On the pressure required for a prescribed lattice parameter a of Cu2HgSiS4 (I-42m)

Using VASP 6.6.1 at the OFR2 level, we search for the pressure at which the lattice parameter a of Cu2HgSiS4 (I-42m) equals 5.41 Å within 0.01 Å. Calculations could be carried out only at 0, 2, 4, 6 and 8 GPa.

We begin at 0 GPa, which gives 5.45 Å. The current value is too high. As pressure usually shortens the lattice parameters, the appropriate next setting is 4 GPa, for which the calculation returned 5.38 Å.

From a linear estimate through the last two points, the target is expected near 2.3 GPa. We therefore run at 2 GPa, the closest available setting, and obtain 5.41 Å. The value thus meets the target of 5.41 Å within the stated tolerance, and the search ends here after three runs.